In this example, the question is which of 11 crystals that contain tantalum has a formation energy of -2.6337 eV/atom, within 0.0900 eV/atom. We calculate the formation energy for one candidate at a time, using SevenNet-0 in SevenNet. As a starting point, the known mean atomic mass of every candidate is listed in the table below.

| candidate | structure | mean atomic mass (u) |
|---|---|---|
| TaNbAs2P2 | Cm | 81 |
| TaAlRu2 | P4/mmm | 103 |
| TaNbCN | R3m | 75 |
| ScTaSi2O8 | I-4m2 | 34 |
| Mg2ScTaO6 | Pmm2 | 37 |
| ErTaS2O2 | R-3m | 74 |
| TaCuS3 | Pnma | 68 |
| TiTaC2 | R3m | 63 |
| Ta2Co12P7 | P-6 | 61 |
| TaGaO4 | Cmc2_1 | 52 |
| TaNbAl2O8 | Immm | 38 |

What do earlier results for crystals that contain tantalum tell us? Mostly, a higher mean atomic mass goes together with a higher formation energy, and we will let this guide the choice.

As a first try, TaNbAs2P2 gives -0.5639 eV/atom. That is too high, so next is a crystal with a lower mean atomic mass: TaNbAl2O8, at 38 u. It gives -2.8150 eV/atom. Because the result is too low, we choose TaGaO4, whose mean atomic mass of 52 u is higher. Its result is -2.2979 eV/atom. After three runs, it is time to take stock. The rule behind the search, together with the results we have, places the wanted mean atomic mass between 38 u and 52 u. No candidate that is still untried lies in that range. Of everything computed, TaNbAl2O8 came nearest, at -2.8150 eV/atom.